# Adjusting the lattice parameter c of Zr3HfN4 (Cmmm) by varying the share of N replaced by P

We look for the share of N replaced by P that brings the lattice parameter c of Zr3HfN4 (Cmmm) to 3.2647 Å within 0.0060 Å, calculating with r2SCAN in VASP. Within this protocol, a run can be made at each of 0, 6.25, 12.5 and 25 %, and at no setting outside this list.

At 25 %, the starting point, the calculation gives 3.3393 Å. The value obtained at the extreme setting used first is too high. This leaves only the settings on one side to be examined, beginning with 12.5 %, for which the calculation gives 3.3003 Å. A linear estimate from the last two points puts the target near 1.1 %, so the run is made at 0 %, the closest setting available, and gives 3.2280 Å. A straight line through the last two runs reaches the target at about 6.3 %. The nearest available setting is 6.25 %, which gives 3.2612 Å. The target is reached at 6.25 %, where the calculation gives 3.2612 Å. In all, four runs were made.